I want the biaxial strain in the (001) plane at which ZrTiSi2 (Pmn2_1) has a mean nearest-neighbour distance of 2.5384 Å, to within 0.0010 Å. To find it, I run PBE calculations in VASP. Only the following settings can be computed: -1, -0.5, 0, +0.5 and +1 %.

Starting at 0 %, I get 2.5446 Å.

-0.5 % is the next setting I try, because the value is too high and stretching a crystal usually moves its atoms apart. It yields 2.5385 Å.

This satisfies the tolerance, so no further run is needed.